# Setting the biaxial strain in the (0001) plane for a given Young's modulus of GaN (wurtzite)

It is to be determined at which biaxial strain in the (0001) plane a Young's modulus of 259.3 GPa ± 0.8 GPa is obtained for GaN (wurtzite). PBEsol calculations are run in Quantum ESPRESSO for this. The runs are restricted to 0, +1, +2 and +3 %.

The search is started at +3 %, where 252.5 GPa results.

Too low a value was returned by the first run, made at an extreme setting. This left settings on a single side, of which +2 % was taken next. It gave 258.7 GPa.

The target of 259.3 GPa is reached within the tolerance. No further settings were tried.